Using HSE06+D3(BJ) in the unnamed code, I looked for the pressure that brings the volume per atom of C4S3N5 (P-1) to 13.1 Å³, to within 0.1 Å³. I should say that runs are possible at 0, 1, 2 and 4 GPa and at nothing in between.

Starting at 0 GPa, the result was 13.5 Å³. The value so far is too high. Since pressure lowers the volume per atom, the next setting belongs on the side that corrects this, so I tried 2 GPa, which gives 12.3 Å³.

A straight line through the last two runs reaches the target at about 0.7 GPa. The nearest setting available is 1 GPa, which gave 12.8 Å³. So no available setting works here. The results for the neighbouring settings 0 GPa and 1 GPa bracket 13.1 Å³, but both miss the tolerance. 1 GPa is the closer one, giving 12.8 Å³. If we join the two results with a straight line, it reaches 13.1 Å³ at about 0.6 GPa.